Which of the crystals that contain potassium has the wanted mean nearest-neighbour distance

Target: a mean nearest-neighbour distance of 2.069 Å, within 0.040 Å. Candidates: 10 crystals that contain potassium. Each is calculated in turn with PBEsol, using VASP.

Each candidate's mean atomic mass, known in advance, is given below.

```
candidate          mean atomic mass (u)
KLuZnH6 (P3m1)                     31.7
KScTi2O6 (P4/mmm)                  27.6
KGaSiO4 (P6_3)                     28.7
KSbO2 (C2/c)                       48.2
K3NaAg8S6 (Cm)                     66.4
K5AuAsP (P6_3mc)                   62.3
K4Sb3Br3 (Cm)                      76.1
KNa2BN2 (I4/mmm)                   20.7
K4SnS4 (P-43m)                     44.8
KPtS6I (P312)                      61.5
```

Earlier results for crystals that contain potassium show that those with a higher mean atomic mass mostly have a larger mean nearest-neighbour distance. This guides the choice. Starting with KSbO2, the calculation gives 2.155 Å. The result is above the target. A lower mean atomic mass is needed, so K4SnS4 (44.8 u) comes next and gives 2.756 Å. K4SnS4 does not follow the guide, as its result moved away from the target. So more than mean atomic mass matters, and the search continues. Since the value is too high, the next candidate has a lower mean atomic mass: KScTi2O6, with 27.6 u. Result: 2.061 Å. The search is over: this is the crystal sought. Total: three runs.